Which of 11 crystals that contain fluorine had a volume per atom of 21.57 Å³, within 0.50 Å³? The volume per atom was calculated for one candidate at a time with PBE in VASP 6.6.1.

The table gives the mean atomic mass of each candidate, known in advance.

| candidate | mean atomic mass (u) |
|---|---|
| Sn2F (Pn-3m) | 85.47 |
| AlClF2 (I4/mmm) | 25.11 |
| LiAlF4 (P4/mmm) | 18.32 |
| Ta3F2 (R-3c) | 116.17 |
| TaCl2F (P6_3mc) | 67.71 |
| TaAl2F (R-3m) | 63.48 |
| KF (P-3m1) | 29.05 |
| MgF (rock salt) | 21.65 |
| GaF (CsCl type) | 44.36 |
| Y2F3 (P4/nmm) | 46.96 |
| Sm3F2 (P4/mmm) | 97.82 |

The choice of candidates drew on a pattern seen earlier in crystals that contain fluorine: where the mean atomic mass was higher, the volume per atom was mostly larger as well. The first candidate was KF, with a volume per atom of 19.91 Å³. The value was too low, pointing to a higher mean atomic mass. The next candidate, GaF with 44.36 u, gave 15.84 Å³. With GaF, the result drifted away from the target, showing that the mean atomic mass was not the whole story. The search carried on. Since the value was below the target, Sn2F was tried next, with a higher mean atomic mass of 85.47 u. The result was 26.75 Å³. The last two points, on a straight line, placed the target at a mean atomic mass of about 65.95 u. Among those left, TaCl2F with 67.71 u came closest. Its result was 21.38 Å³. This was the crystal in question, since its value lay within the tolerance of the target.